**Finding the strain along [1-100] under uniaxial stress that gives TaAgO3 (R-3c) a target minimum direct gap**

The minimum direct gap of TaAgO3 (R-3c) depends on the strain along [1-100] under uniaxial stress, and PBEsol runs in VASP are used to find where it reaches 1.742 eV, within 0.004 eV. Calculations can be performed at 0, +1.5, +3 and +4.5 % only.

The initial run is made at 0 % and gives 1.820 eV.

With the first run at an end of the range and its value too high, only one direction is left to explore. The workflow continues with +1.5 %: 1.814 eV.

Not far enough yet, so the search continues in the same direction to +4.5 %, which gives 1.740 eV.

This value is close enough to the target, and the search stops here.

Between the runs, interpolation gives about +4.42 % for exactly 1.742 eV.

The table below lists all runs described above, in the order in which they were made.

```
strain (%)  minimum direct gap (eV)
0                             1.820
1.5                           1.814
4.5                           1.740
```